Finding the share of V replaced by Ta that gives V (bcc) the wanted volume per atom

Task: find the share of V replaced by Ta at which the volume per atom of V (bcc) reaches 16.0 Å³, within 0.2 Å³. We answer this with LDA calculations in ABINIT. The available settings are 0, 25, 50, 75 and 100 %. No other values can be used.

The search starts at 100 %, with a result of 17.1 Å³. Our first run took an end setting. The value came out too high. So we can only move in one direction. We try 50 % and get 14.8 Å³.

A linear estimate from the last two runs gives about 76 %. The nearest setting available is 75 %. There we get 16.0 Å³. That meets the target of 16.0 Å³. No more runs are needed.

The table below lists all runs in the order in which they were made.

```
share replaced (%)  volume per atom (Å³)
100                                 17.1
50                                  14.8
75                                  16.0
```